A screen of films with (11-20) faces that contain sulfur for a chosen ionisation energy

Which of 13 films with (11-20) faces that contain sulfur has an ionisation energy of 5.049 eV, within 0.050 eV? The ionisation energy is calculated for one candidate at a time with PBE in VASP 6.6.1.

The following table gives the band gap of the candidates, as obtained in earlier calculations.

| candidate | crystal structure | film | band gap (eV) |
|---|---|---|---|
| ZnBeTeS(11-20) | R3m | 3.9 Å | 3.118 |
| Mg2SeS(11-20) | R3m | 6.2 Å | 2.729 |
| CdHg2S3(11-20) | P3m1 | 4.2 Å | 1.471 |
| Pb2SeS(11-20) | P3m1 | 10.1 Å | 1.522 |
| Zn3CdS4(11-20) | P3m1 | 9.8 Å | 2.170 |
| GeSnTeS(11-20) | R3m | 8.3 Å | 0.884 |
| Zn3Cd2SeS4(11-20) | R3m | 8.0 Å | 1.984 |
| MgZn3SeS3(11-20) | R3m | 3.9 Å | 2.983 |
| Zn4CdTe2S3(11-20) | R3m | 4.1 Å | 2.505 |
| Zn3CdSe2S2(11-20) | P3m1 | 6.0 Å | 2.068 |
| Cd5Se2S3(11-20) | R-3m | 4.0 Å | 1.075 |
| Cd2HgSeS2(11-20) | P3m1 | 6.4 Å | 1.313 |
| ZnAlInS4(11-20) | R3m | 9.9 Å | 1.311 |

In earlier results for films with (11-20) faces that contain sulfur, the ionisation energy mostly rises with the band gap, so that a larger band gap goes with a higher ionisation energy. The candidates are chosen accordingly.

The search begins with GeSnTeS(11-20), which gives 4.793 eV. The result is below the target. The search therefore moves to a crystal with a larger band gap, ZnAlInS4(11-20) (1.311 eV), which gives 5.759 eV. By a straight line through the two latest results, the target lies near a band gap of 0.997 eV. So next is Cd5Se2S3(11-20), at 1.075 eV: 5.373 eV. The search ends here without a match. Judging by the results so far and the rule that guided the search, the wanted crystal should have a band gap between 0.884 eV and 1.075 eV, yet none of the untried candidates falls in that range. The closest result came from GeSnTeS(11-20), at 4.793 eV.